### GaAs (zinc blende): finding the pressure that gives a target band gap

This study searches for the pressure that brings the band gap of GaAs (zinc blende) to 0.417 eV, to within 0.030 eV, using PBEsol calculations in VASP 6.6.1. Runs can be performed at 0, 1.5, 3 and 6 GPa, and at no settings in between.

We start at 1.5 GPa, where the calculation yields 0.583 eV.

The result exceeds the target, and one run is not enough to tell which way to go. At 6 GPa, the second run yields 0.986 eV.

A straight line through the last two runs reaches the target at about -0.4 GPa. The nearest available setting is 0 GPa, which gives 0.428 eV.

This is within the tolerance of the target, so the search ends here.